This section looks among 10 crystals that contain arsenic for one whose minimum direct gap lies within 0.04 eV of 0.65 eV. Each candidate was calculated in turn with r2SCAN in VASP 6.6.1. I took the structures from an earlier relaxation with PBEsol.

The mean atomic mass of each candidate is already known and is listed below.

```
candidate	structure	mean atomic mass (u)
GaAlAs2	Pm	62
AlGa4As4P	R3m	64
GaAlAs2	R3m	62
Ga2InAs2P	I-4m2	73
TiCdAsP	R3m	67
In2AsP	P-4m2	84
Al2SbAs	P-4m2	63
Ga2In3AsP4	Imm2	68
ScAsO4	I4_1/a	31
Al2GaAs3	I-4m2	58
```

Earlier results show a tendency among crystals that contain arsenic: a higher mean atomic mass mostly goes with a smaller minimum direct gap. This served as a guide for the choice. A first calculation for GaAlAs2 (Pm) gave 1.38 eV. To bring the value down, I chose Ga2In3AsP4, whose mean atomic mass is higher at 68 u. Its result was 1.02 eV. I estimated the required mean atomic mass at about 74 u with a straight line through the last two points. Ga2InAs2P, at 73 u, was the closest match left and gave 0.89 eV. A straight line through the last two results put the target at a mean atomic mass of about 82 u. Of the remaining candidates, In2AsP came nearest (84 u) and gave 0.58 eV. The results and the search rule place the wanted crystal at a mean atomic mass between 73 u and 84 u. Because no untried candidate lies in that range, the search ends here after four runs. Of the crystals computed, In2AsP came nearest, at 0.58 eV.